**Choosing the pressure that gives TaVS5 (Pm) its target change in volume per atom**

Problem: at which pressure does the change in volume per atom of TaVS5 (Pm) reach -15.7 %, to within 0.8 %? This is answered by calculations with LDA in VASP 6.6.1. The runs are restricted to 2.5, 5, 7.5 and 10 GPa, and no other settings are available.

Starting at 5 GPa, the calculation gives -10.2 %. The value is above the target. With a single run the direction is unknown, so we try 7.5 GPa, which gives -15.7 %. This falls within the tolerance, which ends the search.